## Finding the biaxial strain in the (0001) plane at which AlGa6As4N3 (R3m) reaches a set mean nearest-neighbour distance

Sought is the biaxial strain in the (0001) plane that brings the mean nearest-neighbour distance of AlGa6As4N3 (R3m) to 2.168 Å, to within 0.001 Å, as calculated with PBEsol in VASP 6.6.1. At settings other than -1, 0, +1 and +2 %, no runs are possible.

The first run, at 0 %, gives 2.158 Å. So far the result is too low, and stretching a crystal usually moves its atoms apart. This points to +1 % as the next setting. It gives 2.163 Å.

By a linear estimate from the last two runs, the target lies near +2.0 %. The closest setting available, +2 %, gives 2.168 Å. The search therefore ends here, after three runs, with a result close enough to 2.168 Å.